Matching a wanted electron affinity within films with (110) faces

Among 13 films with (110) faces, we are looking for an electron affinity of 3.668 eV, within 0.100 eV, calculating one candidate after another with LDA in Quantum ESPRESSO 7.5. From previous calculations we know the mean nearest-neighbour distance for every candidate. Here they are:

| candidate | crystal structure | film | mean nearest-neighbour distance (Å) |
|---|---|---|---|
| NbBO4(110) | I4_1/amd | 6.5 Å | 1.56 |
| Sc2InN3(110) | I4/mmm | 6.7 Å | 2.18 |
| HfSiO4(110) | I4_1/amd | 4.6 Å | 1.71 |
| Cs2NaScF6(110) | Fm-3m | 9.1 Å | 2.19 |
| B5P3N2(110) | – | 8 Å, N at the surface | 1.73 |
| ScAlN2(110) | – | 8 Å, Sc at the surface | 2.05 |
| CaF2(110) | fluorite | 9.4 Å | 2.26 |
| MgO(110) | rock salt | 8.8 Å | 2.01 |
| InP(110) | zinc blende | 10.3 Å | 2.50 |
| Sc3AlInN5(110) | I4mm | 6.6 Å | 2.09 |
| Cu3AgO2(110) | Cmce | 8.7 Å | 1.88 |
| TiO2(110) | P4_2/mnm | 6.4 Å | 1.83 |
| Ta2O5(110) | Cmmm | 11.0 Å | 1.90 |

Among films with (110) faces, a larger mean nearest-neighbour distance has mostly gone with a smaller electron affinity in earlier results, so that is our guide here.

Starting with ScAlN2(110), we get an electron affinity of 2.645 eV. Since we fell short, the next candidate is TiO2(110), whose mean nearest-neighbour distance is smaller at 1.83 Å. It comes out at 5.432 eV. From the last two points, a straight line suggests a mean nearest-neighbour distance of about 1.97 Å. We picked MgO(110), the closest remaining candidate at 2.01 Å, and got 2.789 eV. A linear estimate from the last two results points to a mean nearest-neighbour distance near 1.95 Å. The nearest remaining candidate is Ta2O5(110) (1.90 Å), which gives 4.413 eV. Here is where things stand: no remaining candidate has a mean nearest-neighbour distance between 1.90 Å and 2.01 Å, which is the window the results and the search rule point to. The nearest value we found was 4.413 eV, for Ta2O5(110). That closes the search.